### Which of the crystals of three elements reaches a given maximum zone-centre phonon frequency without LO shift

Which of 15 crystals of three elements has a maximum zone-centre phonon frequency without LO shift of 568.1 cm⁻¹, within 20.0 cm⁻¹? This is answered by calculating the maximum zone-centre phonon frequency without LO shift of one candidate at a time, with SevenNet-l3i5 in SevenNet.

The table below lists the mean atomic mass of each candidate, which was known before the search began.

\begin{tabular}{lrr}
\hline
candidate & structure & mean atomic mass (u) \\
\hline
Al5GaN6 & R3 & 24.06 \\
Hf3CN2 & Immm & 95.92 \\
MgPtO2 & R-3m & 62.85 \\
Mg4Hg3O7 & R-3m & 57.93 \\
TiAl6W & P4/mmm & 49.20 \\
TiWGe & I4mm & 101.45 \\
ZnPbTe2 & P3m1 & 131.94 \\
NiAg2Sn & Pmn2\_1 & 98.29 \\
K5LiSe3 & P-62m & 48.82 \\
Ti3InN2 & P6\_3/mmc & 47.74 \\
NiRuGe2 & Pmn2\_1 & 76.26 \\
Al2NiRu & P2\_1 & 53.43 \\
CdNi2Si & P6\_3/mmc & 64.47 \\
MgFeB4 & P6/mmm & 20.57 \\
V6AlIn & Pm-3 & 55.93 \\
\hline
\end{tabular}

Within crystals of three elements, previous results show an opposite trend between the two properties: as the mean atomic mass increases, the maximum zone-centre phonon frequency without LO shift mostly decreases. The next candidate is chosen with this in mind.

First, V6AlIn is calculated. Its maximum zone-centre phonon frequency without LO shift is 333.3 cm⁻¹. That is below the target. The next candidate therefore has a lower mean atomic mass: MgFeB4, at 20.57 u, which gives 780.5 cm⁻¹. By a linear estimate from the last two results, the target corresponds to a mean atomic mass near 37.36 u. The closest remaining candidate is Ti3InN2 (47.74 u), which yields 568.0 cm⁻¹. This is the crystal that was looked for, found after three runs.